Screening of crystals of space group R3c that contain oxygen for a target volume per atom

The question addressed was which of 12 crystals of space group R3c that contain oxygen attains a volume per atom of 10.006 Å³, within 0.100 Å³. The volume per atom was calculated successively for single candidates, using r2SCAN with GPAW.

The mean atomic mass, already known for each candidate, is listed in the following table.

| candidate | mean atomic mass (u) |
|---|---|
| VFeO3 | 30.96 |
| ScBiO3 | 60.39 |
| MgHfO3 | 50.16 |
| MnGeO3 | 35.11 |
| TiRuO3 | 39.39 |
| TiMnO3 | 30.16 |
| AlBiO3 | 56.79 |
| RuBiO3 | 71.61 |
| BiFeO3 | 62.56 |
| VCrO3 | 30.19 |
| ScInO3 | 41.55 |
| InFeO3 | 43.73 |

Among crystals of space group R3c that contain oxygen, a higher mean atomic mass has mostly been found together with a larger volume per atom in earlier results. The choice of the next candidate is guided by this.

The first candidate was MgHfO3, for which a volume per atom of 11.392 Å³ was obtained. Since the last result was too high, a candidate with a lower mean atomic mass was taken. For MnGeO3 (35.11 u), 9.937 Å³ was obtained. This crystal meets the tolerance and is recorded as the result of the search, which required two runs.